**Dependence of the mean nearest-neighbour distance of Ir (fcc) on pressure, with a search for a set value**

At which pressure the mean nearest-neighbour distance of Ir (fcc) reaches 2.704 Å, within 0.001 Å, is determined below by a series of MEAM calculations in LAMMPS. The available runs are restricted to the settings 0, 2.5, 5 and 10 GPa.

The search starts at 0 GPa, where the result is 2.715 Å.

It is known that pressure usually brings the atoms closer together. With the present value too high, the appropriate next setting is 2.5 GPa, and it gives 2.709 Å.

From the last two runs, a linear estimate puts the target at approximately 4.6 GPa. The next run is therefore at 5 GPa, the nearest setting available, and gives 2.704 Å.

This lies within the tolerance, and the search is complete after three runs.